# Searching crystals that contain phosphorus for a target effective hole mass

We search 11 crystals that contain phosphorus for an effective hole mass of 0.21 mₑ within 0.04 mₑ, calculating each candidate separately with PBEsol in VASP 6.6.1.

From earlier calculations, the band gap of every candidate is known:

| candidate | structure | band gap (eV) |
|---|---|---|
| Zn2PBr | P2 | 0.39 |
| Al4GaAs2P3 | P1 | 1.38 |
| VPO5 | C2/m | 1.72 |
| ZnSnAsP | I2_12_12_1 | 0.31 |
| B3AsP2 | I-4m2 | 0.96 |
| B5P3N2 | R3m | 0.40 |
| Al5GaAsPN4 | P3 | 0.55 |
| Al4PN3 | Pm-3m | 0.66 |
| AlIn3P4 | Amm2 | 1.05 |
| Ca2Mg4Bi3P | P3m1 | 0.48 |
| Li16TaNbP8O | R3 | 1.78 |

This trend holds for crystals that contain phosphorus in earlier results: as the band gap gets larger, the effective hole mass mostly gets larger. It guides which candidate comes next.

First, we calculate Al4GaAs2P3 and obtain 0.28 mₑ. Since the value is too high, we move to a smaller band gap and calculate AlIn3P4 (1.05 eV), which yields 0.19 mₑ. This is the crystal the search looks for, so the search stops.